# Target electron affinity: a search over single layers that contain tellurium

Target: an electron affinity of 4.18 eV, within 0.05 eV, among 13 single layers that contain tellurium. Candidates are computed one by one using LAK in VASP 6.6.1. Relaxation of the structures was done earlier with PBE. The band gap of each candidate is known from earlier calculations and listed below.

| candidate | band gap (eV) |
|---|---|
| WMoTe2S2 | 1.4 |
| Bi2Te3 | 1.4 |
| InBiTeSe2 | 0.2 |
| BiSb3Te6 | 1.0 |
| Bi2Sb2TeSe5 | 1.1 |
| BiSbTeSe2 | 1.2 |
| Bi4Te3S3 | 0.9 |
| InTe | 1.9 |
| WMoTe4 | 1.2 |
| Bi2Sb2Te3Se3 | 0.8 |
| Sc4Te3Se3 | 1.1 |
| Sb2Te3 | 0.9 |
| Hf4Te3Se2S3 | 0.3 |

Earlier results for single layers that contain tellurium show that those with a larger band gap mostly have a smaller electron affinity, which guides the choice.

Starting with WMoTe4, the electron affinity comes out as 3.58 eV.

Too low. Next is Bi2Sb2Te3Se3, with the smaller band gap of 0.8 eV, giving 4.58 eV.

A linear estimate from the last two results points to a band gap near 1.0 eV, so we take BiSb3Te6 (1.0 eV), the nearest remaining, and get 4.14 eV.

BiSb3Te6 meets the target with 4.14 eV, after three runs.